The aim is to find, among 10 crystals of two elements, one with a Debye temperature of 352 K, give or take 10 K. Candidates are calculated one by one with PBE in GPAW.

The table below gives the known mean atomic mass of each candidate.

\begin{tabular}{lrr}
\hline
candidate & structure & mean atomic mass (u) \\
\hline
MnCu3 & Cu3Au type & 61.4 \\
Mg3Bi & Cu3Au type & 70.5 \\
SiS2 & I-42d & 30.7 \\
CdAu & WC type & 154.7 \\
CdTe & rock salt & 120.0 \\
AlNi & R-3m & 42.8 \\
SnC3 & P-4m2 & 38.7 \\
GaSb & wurtzite & 95.7 \\
YAu & CsCl type & 142.9 \\
NbW3 & Fm-3m & 161.1 \\
\hline
\end{tabular}

The choice is guided by a trend seen earlier for crystals of two elements: those with a higher mean atomic mass tend to have a lower Debye temperature. Candidate one is YAu, and it gives 211 K. Since the value falls short, we turn to CdTe, with a lower mean atomic mass of 120.0 u. The result is 179 K. The value for CdTe drifted away from the target despite its mean atomic mass. So mean atomic mass is not all that matters, and the search carries on. Since the value falls short, we turn to Mg3Bi, with a lower mean atomic mass of 70.5 u. The result is 193 K. Below target. Next is SnC3, chosen for its lower mean atomic mass (38.7 u), and it gives 686 K. Joining the last two results with a straight line suggests a mean atomic mass near 60.2 u. Among those left, MnCu3 is nearest with 61.4 u. It comes out at 348 K. That is a match, which ends the search after five runs.